We have 14 crystals of space group P-4m2. We look for one with a minimum direct gap of 3.972 eV, within 0.100 eV. Each candidate is calculated separately with HSE03, using VASP 6.6.1. Structure relaxation was done earlier, with PBEsol. The mean atomic mass is known in advance for each crystal. Here are the values.

| candidate | mean atomic mass (u) |
|---|---|
| Si3Ge | 39.22 |
| GaInAs2 | 83.60 |
| GaBP2 | 35.62 |
| B2PN | 16.65 |
| GaInSb2 | 107.02 |
| GaInN2 | 53.14 |
| AlGa2In3As6 | 80.03 |
| SiGe3 | 61.49 |
| ZnBeS2 | 34.63 |
| GaAlSb2 | 85.06 |
| Al2SbP | 51.67 |
| ScAlN2 | 24.99 |
| GaInP2 | 61.62 |
| ScAlGa2N4 | 33.43 |

What do earlier results tell us? For crystals of space group P-4m2, the minimum direct gap is mostly smaller when the mean atomic mass is higher. We pick candidates with this in mind. The search begins with GaAlSb2, which gives 1.131 eV. This is too low. So we pick a crystal with a lower mean atomic mass: ScAlGa2N4, with 33.43 u. It gives 3.631 eV. Fit a straight line to the last two results. The target then lies at a mean atomic mass of roughly 26.39 u. So we take ScAlN2, whose mean atomic mass is 24.99 u. It gives 3.990 eV. This matches the target of 3.972 eV, so this crystal is the answer.